Calculations with WC in FLEUR, one candidate at a time, are used to find which of 16 crystals that contain carbon has a minimum direct gap of 0.8 eV, within 0.2 eV. These calculations start from structures that had already been relaxed with PBEsol.

The table below lists the candidates with their mean atomic mass, which is already known.

```
candidate     structure  mean atomic mass (u)
TiSnC2            P-4m2                    48
SiC         zinc blende                    20
GeSiC2            P-4m2                    31
ScIn3C3        P6_3/mmc                    61
Si3PbC4            P3m1                    42
Be2C       antifluorite                    10
GePbC2            P-4m2                    76
TiSi2C3            P3m1                    23
TaRuCN              R3m                    77
TiCO4             F-43m                    21
SiSn3C4           P-43m                    54
TiSiC2              R3m                    25
ZnGeCS             Pmm2                    46
Si3SnC4            P3m1                    31
SnC         zinc blende                    65
GeSnC2            P-4m2                    54
```

Among crystals that contain carbon, a higher mean atomic mass mostly goes with a smaller minimum direct gap, according to earlier results. This helps us choose the next candidate.

Our first choice is GeSnC2, which gives 1.5 eV. Too high. We therefore choose SnC, whose mean atomic mass is higher (65 u), and find 0.8 eV. Since this crystal meets the target, the search is finished after two runs.